Our question is at what strain along [001] under uniaxial stress the minimum direct gap of YTaGe2O8 (I-4m2) reaches 4.0 eV, allowing a tolerance of 0.1 eV. To answer it, we run calculations with LAK in VASP 6.6.1. Only 0, +1.5, +3 and +4.5 % are available as settings for the runs, and any answer must be chosen from among them.

At 0 %, the starting point of the search, the result is 4.4 eV. Since the first run sat at the edge of the available settings and its value was too high, all remaining candidates lie on one side. Of these, +3 % comes next, and it gives 4.2 eV. The value moved toward the target without reaching it, so we take a further step to +4.5 %. The result is 4.0 eV. That result is close enough to the target, 4.0 eV, and the search ends after three runs.